We have been working through 12 crystals of four elements to find one with a Debye temperature of 235 K, within 20 K, by calculating the Debye temperature of each candidate in turn with MACE-MPA-0 in MACE 0.3.16.

For each of the candidates, the volume per atom is available from previous calculations, as shown below.

```
candidate,volume per atom (Å³)
RuMoSiC (P3m1),11.9
AlGaCu2O4 (C2/m),10.9
In4AgAu3O8 (Imm2),15.6
K2TaAsO6 (Fm-3m),11.9
SiGe2SnO8 (Pmmm),10.0
SrSc2HfO6 (Pmc2_1),12.4
Sc3Ta3Al2N2 (Amm2),15.8
HfTi2MoO8 (C2/m),11.6
Co5Pt3SiGe3 (P3m1),13.3
GaIn5As5N (Cm),26.0
SrSc2NbO6 (Pmc2_1),12.3
LaCr2BO6 (R32),11.1
```

Among crystals of four elements, a larger volume per atom has generally gone together with a lower Debye temperature in earlier results, so the search was steered accordingly. For HfTi2MoO8, the first candidate, the Debye temperature turned out to be 558 K. The result was too high. We therefore chose a candidate with a larger volume per atom, Sc3Ta3Al2N2 with 15.8 Å³, and obtained 371 K. This is too high, so we turned next to a crystal with a larger volume per atom, namely GaIn5As5N, whose volume per atom is 26.0 Å³. It gave 229 K. With this result the sought crystal had been found, and no further candidates were examined.